Task: find the biaxial strain in the (110) plane at which AlCu3 (Fm-3m) has an in-plane stress of 2.0 GPa ± 0.5 GPa, using PBEsol in VASP 6.6.1. You can run the calculation at -1.5, -0.75, +0.75 and +1.5 %, but at no other setting.

Starting point: -0.75 %, giving -2.4 GPa. So far the result is too low, and more stretching needs more tensile stress. The search therefore moves to +1.5 % and obtains 4.3 GPa.

A straight line through the last two results points to roughly +0.73 %. We take +0.75 %, the nearest setting available, and get 2.2 GPa. That meets the target 2.0 GPa within the tolerance. Search complete after three runs.